At what biaxial strain in the (0001) plane does WMoTe4 (P-6m2) reach a minimum direct gap of 0.74 eV, within 0.01 eV? Calculations with rev-vdW-DF2 in CP2K can answer that, as follows. The set of settings is fixed at 0, +1.5, +3 and +4.5 %, and runs outside that set are not possible.

At 0 % the result is 0.84 eV.
The first run used a setting at one end of the range, and its value came out too high. That leaves only the settings on one side, so the next run uses +1.5 %. It gives 0.74 eV.
That falls within the tolerance around the target, which ends the search.